### A search among crystals that contain manganese for a prescribed mean nearest-neighbour distance

This study searches 12 crystals that contain manganese for a mean nearest-neighbour distance of 2.63 Å within 0.03 Å. Each candidate is evaluated in turn with PBE as implemented in Quantum ESPRESSO 7.5. For each candidate, the mean atomic mass is available in advance and is shown below.

| candidate | structure | mean atomic mass (u) |
|---|---|---|
| Mn2AlB2 | Cmmm | 32 |
| Mn6FeIrN2 | Fm-3m | 61 |
| MnCdS2 | Pmn2_1 | 58 |
| MnRh | CsCl type | 79 |
| Mn6CuPt5 | Pmmm | 114 |
| MnIn4 | Im-3m | 103 |
| LiMnPO4 | Pnma | 22 |
| Na2MnCl4 | Pbam | 35 |
| MnCuO2 | P4/mmm | 38 |
| VMnN2 | R-3m | 33 |
| MnPd3 | Cu3Au type | 94 |
| MnCoSO | Cm | 40 |

In the case of crystals that contain manganese, earlier work shows that a higher mean atomic mass is largely associated with a larger mean nearest-neighbour distance, and the search is steered accordingly.

1. The search starts with LiMnPO4, yielding 1.72 Å.
2. As this falls short of the target, a crystal with a higher mean atomic mass is chosen next: MnIn4, with 103 u, which gives 2.70 Å.
3. The last two results, joined by a straight line, point to a mean atomic mass of about 97 u. Among the candidates left, MnPd3 is nearest, with 94 u, and gives 2.77 Å.
4. MnPd3 does not follow the expected trend, as its result lies further from the target. Evidently the mean atomic mass is not decisive on its own, and further candidates are calculated. Since the result lies above the target, the next candidate should have a lower mean atomic mass. The choice is Mn6FeIrN2 (61 u), giving 2.02 Å.
5. A linear estimate from the last two results suggests that the target corresponds to a mean atomic mass near 88 u. The nearest remaining candidate is MnRh, with 79 u, which yields 2.63 Å.

This crystal thus satisfies the target, and the search ends after five runs in total.